## Which of the crystals of space group I-4 reaches a target formation energy

The question is which of 10 crystals of space group I-4 has a formation energy of -2.038 eV/atom, to within 0.080 eV/atom. We answer it with r2SCAN calculations in the unnamed plane-wave code, one candidate at a time.

We collect the volume per atom of the candidates, taken from earlier calculations, in the following table.

\begin{tabular}{lr}
\hline
candidate & volume per atom (Å³) \\
\hline
Cu2ZnSnSe4 & 23.106 \\
Zr2TiGeO8 & 10.616 \\
CuAuRe2O8 & 13.176 \\
ZnCu2PbSe4 & 23.916 \\
MoSnS4 & 29.017 \\
AlGaAg2Te4 & 30.717 \\
GaCuSiSe4 & 23.266 \\
GaAg2BS4 & 18.776 \\
MnGaInTe4 & 33.426 \\
ScAsO4 & 22.520 \\
\hline
\end{tabular}

Among crystals of space group I-4, a larger volume per atom mostly goes with a higher formation energy in earlier results. We use this trend to choose the next candidate.

1. A first calculation for Cu2ZnSnSe4 gives -0.474 eV/atom.
2. Since the result is too high, the next candidate has a smaller volume per atom. For Zr2TiGeO8 (10.616 Å³), we obtain -3.173 eV/atom.
3. A linear estimate from the last two points suggests a volume per atom near 15.868 Å³. The closest remaining candidate is CuAuRe2O8, at 13.176 Å³, giving -1.208 eV/atom.

Search terminated without result. From the results so far and the search rule, the sought crystal should have a volume per atom between 10.616 Å³ and 13.176 Å³. None of the untried candidates falls in this interval. Closest value obtained: -1.208 eV/atom, for CuAuRe2O8.